Calculations with SevenNet-l3i5 in SevenNet, carried out for one candidate at a time, are used to find which of 12 crystals that contain tin has a transverse speed of sound of 1.98 km/s within 0.08 km/s.

Values of mean nearest-neighbour distance for the candidates, obtained in earlier calculations, are collected in the table below.

```
candidate            mean nearest-neighbour distance (Å)
CdCu2SnTe4 (Ama2)                                 2.6657
ZrSnS4 (Pc)                                       2.5902
TiSnC2 (R-3m)                                     2.2594
Si2Ge3Sn (Pmn2_1)                                 2.4455
ZrHf4SnO12 (I222)                                 1.9491
AlNi2Cu3AgSn (Pmm2)                               2.6264
SrHf2SnO6 (P4/mmm)                                2.2375
SiSn3O8 (C2)                                      1.9076
CsRbSnCl6 (F-43m)                                 2.7568
GeSnPbC (P3m1)                                    2.4028
SnSiO4 (P2)                                       1.7224
FeSnPb (Ima2)                                     2.8053
```

The choice of candidates rests on a trend seen in earlier results for crystals that contain tin, where a larger mean nearest-neighbour distance mostly comes with a lower transverse speed of sound.

The initial calculation, for ZrSnS4, yields 2.29 km/s. As the result exceeds the target, the next candidate has a larger mean nearest-neighbour distance. This is CsRbSnCl6, at 2.7568 Å, which gives 1.19 km/s. The last two results, taken on a straight line, point to a mean nearest-neighbour distance of about 2.6372 Å. The closest remaining crystal, AlNi2Cu3AgSn with 2.6264 Å, gives 2.03 km/s. This crystal thus meets the target of 1.98 km/s within the tolerance and ends the search after three runs.